Locating a target transverse strain for NbIr6W (P-6m2) by varying the strain along [0001] under uniaxial stress

At what strain along [0001] under uniaxial stress does the transverse strain of NbIr6W (P-6m2) come to −0.456 %, within a tolerance of 0.050 %? This is settled by calculations at the PBEsol level in GPAW. Calculations are, however, available only at -2, -1, +1 and +2 %, so the answer must be drawn from these settings alone.

Starting at +1 %, one obtains −0.229 %. Because a crystal that is stretched in one direction usually shrinks across it, a value that is too high indicates which side of the range to explore. The next run, at +2 %, yields −0.439 %. This agrees with the target of −0.456 % to within the tolerance, and the search ends after two runs.